Which of 14 crystals that contain gallium has a Debye temperature of 736.22 K, within 20.00 K? We calculate the Debye temperature for one candidate at a time, with MACE-MPA-0 in MACE.

We already know the mean atomic mass for each candidate:

| candidate | mean atomic mass (u) |
|---|---|
| GaInS3 (P6_3/mmc) | 56.14 |
| AlGaIn4As6 (Cm) | 83.79 |
| AlGaIn6Te7S (Cm) | 106.93 |
| Ta2Ga (P6_3/mmc) | 143.87 |
| Li3Al2GaO6 (C2/m) | 20.04 |
| Nd2AlGaO6 (R-3) | 48.12 |
| Al2Ga6As7P (Cm) | 64.23 |
| GdGaO3 (R3c) | 54.99 |
| GaIn3Sb2As2 (P3m1) | 100.94 |
| AlGa3Sb3As (P3m1) | 84.54 |
| ScAl2GaO6 (R3) | 26.46 |
| AlGa (R-3m) | 48.35 |
| AlGa5In2As8 (Cm) | 75.29 |
| ScGaN2 (P4/mmm) | 35.67 |

We draw on earlier results for crystals that contain gallium. In these, a higher mean atomic mass mostly means a lower Debye temperature. That steers the choice. The first candidate is AlGaIn4As6. Its Debye temperature comes out as 237.90 K. Below the target. Next comes Li3Al2GaO6, with a lower mean atomic mass of 20.04 u. It gives 801.75 K. The last two results give a linear estimate: a mean atomic mass of about 27.45 u. We take ScAl2GaO6, at 26.46 u, as the nearest remaining candidate. It gives 727.43 K. This crystal meets the target. No further calculation is needed.